Finding the biaxial strain in the (001) plane that gives Si2Ge3SnN8 (Imm2) the wanted density

The question addressed here is at which biaxial strain in the (001) plane the density of Si2Ge3SnN8 (Imm2) reaches 5.82 g/cm³, within 0.01 g/cm³, and calculations with UPET at the PET-OMat-S level are used to answer it. Calculations are available only at -2, -1, 0, +1 and +2 %, so the answer has to be drawn from these settings.

The search begins at 0 %, where the result is 5.89 g/cm³. The result so far was too high, and since stretching a crystal usually lowers its density, the next run used +2 %, which gave 5.76 g/cm³.

Linear estimation from the two most recent results places the target near +1.1 %. The closest setting on offer is +1 %, where the result is 5.83 g/cm³. Since this meets the target of 5.82 g/cm³ within the tolerance, the search ended here, having required three runs in all.